This search finds the biaxial strain in the (001) plane that gives Hf3Co4Ni2Si6 (F222) a volume per atom of 13.217 Å³, within 0.010 Å³. Each run is a PBEsol calculation in VASP. Only the settings -0.5, 0, +0.5 and +1 % can be computed.

Run one, at 0 %: 13.041 Å³. The current value is too low, and stretching a crystal usually gives it more volume. This points to +1 % as the next setting. It gives 13.211 Å³. The result lies close enough to 13.217 Å³, within the tolerance, and the search is complete.